Task for LaSb2 (Cmce): tune the biaxial strain in the (001) plane until the mean nearest-neighbour distance hits 3.084 Å, within 0.005 Å. All runs use PET-OMat-S in UPET 0.3.1. We can run the calculations only at -2.4, -1.2, 0, +1.2 and +2.4 %.

Starting point 0 %. Result: 3.075 Å.
The current value is too low. Because stretching a crystal usually moves its atoms apart, the search continues with +2.4 % and gets 3.125 Å.
Since the results at 0 % and +2.4 % bracket the target, we try +1.2 %, which lies in between, and get 3.099 Å.
The search ends here without a setting that fits. Results for 0 % and +1.2 % lie on either side of 3.084 Å, and neither is close enough. Of the two, 0 % is closest, giving 3.075 Å. Interpolating linearly between them gives about +0.4 %.